The question taken up next concerns Hf3Ta2NbC6 (C2/m): which biaxial strain in the (001) plane gives it a mean nearest-neighbour distance of 2.235 Å, to within 0.002 Å? It is settled by calculations with PET-MAD-S 1.6 in UPET. Calculations are available at -2, -1, 0, +1 and +2 % and at no other settings.

At +1 %, the starting point, the result is 2.259 Å. So far the result is too high. It is known that stretching a crystal usually moves its atoms apart, and this points the search toward 0 %. The value there is 2.251 Å. A straight line through the last two runs reaches the target at about -2.0 %. The nearest available setting is -2 %, which gives 2.236 Å. With 2.236 Å at -2 %, the target of 2.235 Å is reached within the tolerance. The search took three runs.